# Setting the density of BaSe (rock salt) by adjusting the pressure

Here I determine the pressure at which BaSe (rock salt) reaches a density of 4.864 g/cm³, within 0.009 g/cm³, by calculation with r2SCAN in GPAW 26.7.0. Runs are only possible at 0, 0.5, 1 and 1.5 GPa.

I start at 1 GPa, which gives 4.986 g/cm³. So far the value is too high. From physics, pressure raises the density. I therefore continue with 0.5 GPa, and the result is 4.927 g/cm³.

The straight line through the last two runs crosses the target at about -0.03 GPa. I therefore calculate at 0 GPa, the nearest setting, which yields 4.866 g/cm³. The result lies within the tolerance, and I end the search.

I collect all of these runs in the following table, in the order in which I made them.

| pressure (GPa) | density (g/cm³) |
|---|---|
| 1 | 4.986 |
| 0.5 | 4.927 |
| 0 | 4.866 |